Finding the biaxial strain in the (010) plane that gives MgZn3O4 (Pm) a target mean nearest-neighbour distance

Using VASP with r2SCAN, we search for the biaxial strain in the (010) plane at which MgZn3O4 (Pm) has a mean nearest-neighbour distance of 1.975 Å, to within 0.001 Å. Runs can be done at -0.75, 0, +0.75 and +1.5 %, but not at any setting in between or beyond.

A first calculation at 0 % yields 1.968 Å.

So far the value is too low. Since stretching a crystal usually moves its atoms apart, the next setting to try is +0.75 %, which gives 1.974 Å.

That is close enough to the target of 1.975 Å, so the search ends after two runs.